We want the biaxial strain in the (10-10) plane at which SrGaGeH (P3m1) has a minimum optical phonon frequency of 129.97 cm⁻¹, to within 0.70 cm⁻¹. To find it we run PET-OMat-S+D3(BJ) in UPET 0.3.1 at several settings. Calculations can be done at -2, -1, 0, +1 and +2 %, and at no other setting.

The first run, at 0 %, gives 125.04 cm⁻¹. That is too low, and a single run does not tell us which way to go, so we make a second run at −1 %. It gives 128.13 cm⁻¹. Drawing a straight line through the last two points puts the target near −1.6 %. So we go to −2 %, which gives 130.43 cm⁻¹. The result lies within the tolerance, and we stop the search at this point.